Finding the pressure that gives Mg2Sn (antifluorite) a wanted density

At which pressure does the density of Mg2Sn (antifluorite) reach 3.869 g/cm³, within 0.020 g/cm³? We answer this with SCAN calculations in VASP 6.6.1. Only the settings 0, 1.5, 3, 4.5 and 6 GPa are available for runs.

We start at 0 GPa and get 3.599 g/cm³. The current value is too low. Since pressure raises the density, we choose 3 GPa, and the result is 3.816 g/cm³. The step helped but was too short. Continuing to 4.5 GPa gives 3.912 g/cm³. Here the search ends without a match. The results for 3 GPa and 4.5 GPa bracket 3.869 g/cm³, but neither is close enough. The best available is 4.5 GPa, giving 3.912 g/cm³. Straight-line interpolation puts the target at about 3.8 GPa.